### Tuning the maximum zone-centre phonon frequency without LO shift of WSe2 (P6_3/mmc) by means of the pressure

This workflow searches for the pressure that brings the maximum zone-centre phonon frequency without LO shift of WSe2 (P6_3/mmc) to 322.5 cm⁻¹ (tolerance 1.0 cm⁻¹). Each run is a PET-OMAD-S+D3(BJ) calculation in UPET. Only the settings 0, 1.5, 3 and 6 GPa are available for runs in this workflow.

The search begins with a run at 0 GPa. The result is 312.7 cm⁻¹.

With the first run at the limit of the range giving too low a value, the remaining settings all lie on one side of it. Of these, 1.5 GPa is taken next. The result is 316.5 cm⁻¹.

A linear estimate from the last two results puts the target at roughly 3.9 GPa, so the next run is at 3 GPa. It gives 320.1 cm⁻¹.

The change was in the right direction but too small, so we go further, to 6 GPa, which yields 325.2 cm⁻¹.

The workflow reports no suitable setting. The target, 322.5 cm⁻¹, falls between the results of the adjacent settings 3 GPa and 6 GPa, and neither is within the tolerance. 3 GPa is the closer, giving 320.1 cm⁻¹. A linear estimate puts the crossing at about 4.4 GPa.

The following table records each of the runs in turn, from first to last.

| pressure (GPa) | max. phonon at Γ, no LO shift (cm⁻¹) |
|---|---|
| 0 | 312.7 |
| 1.5 | 316.5 |
| 3 | 320.1 |
| 6 | 325.2 |